**The share of Cd replaced by Zn that gives Ga2Cd3GeO8 (Cm) a chosen maximum zone-centre vibration frequency**

The search varies the share of Cd replaced by Zn until the maximum zone-centre vibration frequency of Ga2Cd3GeO8 (Cm) matches 673.9 cm⁻¹ within 2.0 cm⁻¹, using SevenNet-0 in SevenNet. Only the settings 0, 33.3, 66.7 and 100 % are available for this search.

A first run at 33.3 % returns 641.2 cm⁻¹. That falls short of the target. To learn which way to go, a second run at 0 % follows and returns 636.2 cm⁻¹. That step led away from the target, so the search turns to 66.7 % and obtains 666.2 cm⁻¹. Continuing the same way, the search tries 100 %, which yields 673.4 cm⁻¹. This result is close enough to 673.9 cm⁻¹, and the search ends after four runs.